**A crystal with a chosen minimum direct gap among crystals with the cubic perovskite structure**

Using PBEsol in FLEUR, the minimum direct gap was calculated for one candidate at a time, to find which of 10 crystals with the cubic perovskite structure reaches 2.4 eV, within 0.1 eV. Structures were relaxed with PBE first, and the properties were then calculated on those fixed structures with a different method. Below are the candidates with their mean atomic mass, a property known in advance.

| candidate | mean atomic mass (u) |
|---|---|
| KTaO3 | 53.6 |
| RbPbBr3 | 106.5 |
| CsSnI3 | 126.5 |
| CaSnO3 | 41.4 |
| TlPbI3 | 158.5 |
| SrZrO3 | 45.4 |
| YAlO3 | 32.8 |
| HfPbO3 | 86.7 |
| CaZrO3 | 35.9 |
| CsPbCl3 | 89.3 |

Among crystals with the cubic perovskite structure, a higher mean atomic mass has mostly gone with a smaller minimum direct gap in earlier results, and the search uses this.

1. First in line is TlPbI3. Its minimum direct gap is 1.4 eV.
2. The result lies below the target. We therefore moved to a lower mean atomic mass and tried RbPbBr3 (106.5 u), which gives 1.7 eV.
3. Below the target, so the search turns to a lower mean atomic mass. For HfPbO3, with a mean atomic mass of 86.7 u, the result is 2.4 eV.

The search is finished: this is the crystal that was sought, found after three runs.